Searching crystals of four elements for a chosen band gap

We look for the crystal among 12 crystals of four elements whose band gap is 5.7 eV, within 0.2 eV, and calculate the band gap of one candidate at a time with HSE06@PBE in GPAW. Before these calculations, the crystal structures had been relaxed with PBEsol. The table below lists the mean atomic mass of each candidate, which is already known.

```
candidate           mean atomic mass (u)
Rb2Ca2SbAs (P4mm)                  74.63
Mg2HfSnO6 (I4/m)                   44.18
Ba6SiSnO10 (I-42m)                 62.82
Al4Ga3InO12 (R3)                   31.20
Ge4Sn2Te3Se3 (Cm)                  95.64
Rb2MgZnH6 (Fm-3m)                  26.67
Al2GeSnO6 (R3)                     34.13
AlIn3SbP3 (Aem2)                   73.27
Al2Ga2AsP3 (Cm)                    45.16
GaInBN3 (Cm)                       39.56
MgTaNbO6 (P-42_1m)                 43.79
KGaSiO4 (P6_3)                     28.70
```

The choice follows a trend from earlier results for crystals of four elements: those with a higher mean atomic mass mostly have a smaller band gap.

A calculation for AlIn3SbP3, the first candidate, yields 0.9 eV. That is too low, so the next candidate has a lower mean atomic mass: KGaSiO4, at 28.70 u. It gives 5.8 eV. The search therefore ends with this crystal, after two runs.